## Selecting one of the crystals of space group Fmmm by its density

Among 10 crystals of space group Fmmm, I looked for one with a density of 2.414 g/cm³ within 0.400 g/cm³, calculating the density with r2SCAN in the unnamed plane-wave code for one candidate at a time. For all candidates the mean atomic mass is available beforehand. I list it in the following table.

\begin{tabular}{lr}
\hline
candidate & mean atomic mass (u) \\
\hline
Rh & 103 \\
Te & 128 \\
Sc & 45 \\
I & 127 \\
Al & 27 \\
Ta & 181 \\
Se & 79 \\
C & 12 \\
In & 115 \\
V & 51 \\
\hline
\end{tabular}

Within crystals of space group Fmmm, earlier calculations show that the density mostly rises together with the mean atomic mass, such that a higher mean atomic mass means a higher density. The search followed this trend. My first calculation was for In, giving 6.912 g/cm³. With the result too high, I selected Sc, which has a lower mean atomic mass of 45 u. It yielded 2.949 g/cm³. Drawing a straight line through the two most recent points, I expect the target at a mean atomic mass of roughly 36 u. I therefore calculated Al, whose mean atomic mass of 27 u is the closest left, and obtained 2.528 g/cm³. With this result inside the tolerance, I identified this crystal as the one sought.